To find which of 9 crystals of space group Pmm2 reaches a formation energy of -1.369 eV/atom within 0.100 eV/atom, we ran SevenNet-0 calculations in SevenNet, one candidate at a time. Each candidate's mean atomic mass was available before the search:

```json
[
  {"candidate": "CrFePdPt", "mean atomic mass (u)": 102.3},
  {"candidate": "WMoSiN", "mean atomic mass (u)": 80.5},
  {"candidate": "Ba2LaTaO6", "mean atomic mass (u)": 69.1},
  {"candidate": "MnFe2Ni2Pt3", "mean atomic mass (u)": 108.7},
  {"candidate": "Ca2LaTaO6", "mean atomic mass (u)": 49.6},
  {"candidate": "Ta2S5", "mean atomic mass (u)": 74.6},
  {"candidate": "KLiTa2O6", "mean atomic mass (u)": 50.4},
  {"candidate": "Zr2TaNbN4", "mean atomic mass (u)": 64.0},
  {"candidate": "Sr2LaTaO6", "mean atomic mass (u)": 59.1}
]
```

We used a trend from earlier results for crystals of space group Pmm2: those with a higher mean atomic mass mostly have a higher formation energy.

We started with WMoSiN, which gave -0.275 eV/atom.

Since the result was too high, we chose Zr2TaNbN4, with a lower mean atomic mass (64.0 u). Its result was -1.375 eV/atom.

Zr2TaNbN4 met the target with -1.375 eV/atom, after two runs.